Tuning the transverse strain of SnS2 (R-3m) by strain along [1-100] under uniaxial stress

We ask at which strain along [1-100] under uniaxial stress the transverse strain of SnS2 (R-3m) reaches −0.30 %, within 0.06 %. rev-vdW-DF2 calculations in VASP answer this. Calculations are available only at -2.4, -1.2, +1.2 and +2.4 %.

The first run, at +2.4 %, gives −0.62 %. So far the value is too low. The next setting is +1.2 %, chosen because a crystal that is stretched in one direction usually shrinks across it. It gives −0.31 %. This value is close enough to −0.30 %. The search is complete after two runs.